Finding the pressure that sets the density of CdS (zinc blende)

At which pressure does the density of CdS (zinc blende) reach 4.91 g/cm³, within 0.01 g/cm³? Calculations with Stillinger-Weber in LAMMPS answer this. Only the values 0, 1, 2 and 4 GPa can be sampled in the calculations.

The first run, at 0 GPa, gives 4.83 g/cm³. The value so far is too low. We know that pressure raises the density. The next run therefore used 2 GPa. It gave 4.98 g/cm³. A straight line through the last two runs reaches the target at about 1.1 GPa. The nearest available setting is 1 GPa, which gives 4.91 g/cm³. The result is within the tolerance, so the search stops. In total we made three runs.